Finding a target band gap among crystals that contain lithium

I looked for a crystal with a band gap of 7.040 eV, within 0.200 eV, among 10 crystals that contain lithium, working through them one at a time with r2SCAN+D3(BJ) in the unnamed code.

Each candidate's mean nearest-neighbour distance was already available from earlier calculations, and the table below lists them.

| candidate | mean nearest-neighbour distance (Å) |
|---|---|
| LiCuCl2 (R-3m) | 2.5273 |
| Li2Se (antifluorite) | 2.5638 |
| LiTaO3 (R3c) | 1.9307 |
| Na3Li5Se4 (P-43m) | 2.6806 |
| Sr3LiTaO6 (R-3c) | 2.1471 |
| LiIn2BiS2 (I-4m2) | 2.5376 |
| LiTaO3 (R-3) | 1.9477 |
| Li2SO4 (P2_1/c) | 1.5984 |
| Li9Bi2Sb (Immm) | 2.8200 |
| LiTi4CuAg2 (P4mm) | 2.7162 |

For crystals that contain lithium, earlier results show the mean nearest-neighbour distance and band gap mostly move in opposite directions: where the mean nearest-neighbour distance is larger, the band gap is mostly smaller. That guided the choice.

1. The search began with LiTi4CuAg2, at 0.000 eV.
2. This was too low, which called for a smaller mean nearest-neighbour distance. I chose Li2SO4 at 1.5984 Å, and the result was 7.040 eV.

This is therefore the crystal the search was meant to find, reached after two runs.